For AlGa2InO6 (R3), we searched for the pressure at which the band gap equals 2.88 eV to within 0.01 eV, using PBE as implemented in CP2K 2026.2. Before these calculations, the structures were relaxed with a different method, PBEsol. Runs could be performed only at 0, 2, 4 and 6 GPa.

The first run, at 2 GPa, gives 2.73 eV. Because the value is too low and one run gives no direction, we made a second run at 0 GPa. This yields 2.65 eV. A straight line through the last two runs reaches the target at about 5.7 GPa. The nearest available setting is 6 GPa, which gives 2.88 eV. With this, the target of 2.88 eV is met within the tolerance, and the search is finished after three runs.